The question was which of 14 crystals that contain germanium had a minimum direct gap of 1.04 eV, within 0.10 eV. It was answered by PBEsol calculations in VASP, one candidate after another. All crystal structures came from an earlier relaxation with PBE. The following table lists the mean atomic mass of each candidate, which was known before any calculation.

| candidate | structure | mean atomic mass (u) |
|---|---|---|
| ZrGeO4 | I4_1/a | 38.0 |
| ZrTi2GeO8 | P2 | 32.3 |
| Ge2CO6 | C222 | 28.1 |
| Cs2Ge2I3Br3 | Pmmm | 103.1 |
| GeSnN2 | P2_1/c | 54.8 |
| Ti2GeO6 | C222 | 29.4 |
| K2Ag2GeSe4 | Fddd | 75.8 |
| Ge5SnN8 | Pm | 42.4 |
| ZrHfGeO6 | P3m1 | 48.7 |
| Zn5Ge3O8 | Pm | 42.0 |
| Zr2GeO6 | C2 | 39.0 |
| ZrHfGe2O8 | Pmmm | 45.2 |
| ZrHfSiGeO8 | Cm | 41.5 |
| Mg2WGeO6 | R3 | 40.1 |

For crystals that contain germanium, earlier results indicated that the minimum direct gap is mostly smaller where the mean atomic mass is higher. This was used to pick candidates. First, Ge2CO6 was calculated, giving 2.98 eV. The value exceeded the target, so the search moved to a higher mean atomic mass, taking GeSnN2 (54.8 u). It gave 1.51 eV. To bring the value down, a higher mean atomic mass was needed. K2Ag2GeSe4, with a mean atomic mass of 75.8 u, came next and gave 1.05 eV. This crystal met the target of 1.04 eV and was therefore the one sought.